Screening crystals that contain nitrogen for a target band gap

The target is a band gap of 3.3 eV, within 0.1 eV, among 9 crystals that contain nitrogen. The band gap is obtained for one candidate at a time from PBE calculations in the unnamed code.

Prior to the search, the mean atomic mass of each candidate is known. These values are given below.

```
candidate,mean atomic mass (u)
ZrHf3CN3 (Amm2),85.09
YGa3N4 (Cm),44.26
YSc2InN4 (R3m),43.71
Y4AlGaN6 (Cm),44.70
InN (NiAs type),64.41
Y2Sc2AlIn3N8 (P2),46.95
GaAl3N4 (Cm),25.84
Sr3GaN3 (P6_3/m),53.51
Y3GaN4 (R-3m),49.06
```

In earlier results for crystals that contain nitrogen, the mean atomic mass and the band gap mostly move in opposite directions: a higher mean atomic mass goes with a smaller band gap. This is used to select candidates. A first calculation for InN yields 0.0 eV. The result lies below the target. Moving to a lower mean atomic mass, the next candidate is YSc2InN4, at 43.71 u, and it gives 0.8 eV. As the value falls short of the target, the next candidate is chosen with a lower mean atomic mass. This is GaAl3N4 (25.84 u), which yields 3.3 eV. This identifies the crystal sought, after three runs.